The question addressed here is which pressure yields a density of 6.42 g/cm³ for MgZnIn4O8 (F-43m), within 0.02 g/cm³. It is answered by PBE calculations in VASP 6.6.1. Only the settings 0, 3, 6 and 9 GPa could be sampled in the runs.

The search is started at 0 GPa, which yields 6.06 g/cm³. The last value was found to be too low. This points to the side of 3 GPa, because pressure raises the density, and a value of 6.19 g/cm³ was obtained with that setting. The last two runs define a straight line that meets the target near 8.3 GPa. The closest setting that can be used is 9 GPa, which gives 6.43 g/cm³. This is within the tolerance of the target, 6.42 g/cm³, and the search was ended after three runs.